Using PET-OMAD-S in UPET, we look for the share of Sb replaced by P that brings the heat capacity at 300 K of AlSb (zinc blende) to 22.8 J/(K·mol of atoms), within 0.1 J/(K·mol of atoms). You may choose only among 0, 25, 50, 75 and 100 %, since no other settings can be run.

The first run, at 50 %, gives 21.9 J/(K·mol of atoms). The result lies too low. One point alone does not show the trend, so we add a run at 100 %, which yields 20.7 J/(K·mol of atoms).

The value moved in the wrong direction, so we try 25 %, on the opposite side. It gives 22.4 J/(K·mol of atoms). A linear estimate from the last two runs puts the target near 7 %. The nearest setting we can use is 0 %. It gives 22.8 J/(K·mol of atoms). With this result close enough to 22.8 J/(K·mol of atoms), the search ends after four runs.

The following table shows each of the runs described above, in chronological order.

```
share replaced (%)	isobaric heat capacity at 300 K (J/(K·mol of atoms))
50	21.9
100	20.7
25	22.4
0	22.8
```